We search among 10 crystals of space group Pmma for one with a mean nearest-neighbour distance of 2.3697 Å within 0.0300 Å, computing one candidate after the other with PBE in GPAW.

Each candidate comes with a known mean atomic mass, listed below.

```
candidate	mean atomic mass (u)
S	32.1
NbAg	100.4
HfIrSi2	106.7
ZnCdSnO4	51.5
TiPt	121.5
Sr6SiGeO2	65.8
PtSi	111.6
Si3C	24.1
Co3PdSiGe	64.0
NbVN2	43.0
```

To choose candidates, we use a trend from earlier results: among crystals of space group Pmma, a higher mean atomic mass mostly comes with a larger mean nearest-neighbour distance.

We start with S, which gives 2.3203 Å. We need a higher mean atomic mass and take NbVN2, with 43.0 u. It returns 2.1366 Å. Contrary to the rule, NbVN2 lands further from the target, so other factors besides the mean atomic mass matter. We continue. Since the value is too low, we choose Sr6SiGeO2, with a higher mean atomic mass of 65.8 u, and obtain 2.6894 Å. A straight line through the last two results places the target at a mean atomic mass of about 52.6 u. Among the remaining candidates, ZnCdSnO4 comes nearest, with 51.5 u, and gives 2.0550 Å. Fitting a straight line to the last two results places the target at a mean atomic mass of about 58.6 u. Co3PdSiGe, at 64.0 u, is the closest of those left, and its result is 2.3753 Å. This meets the target 2.3697 Å, so this crystal is the one we look for. The search ends after five runs.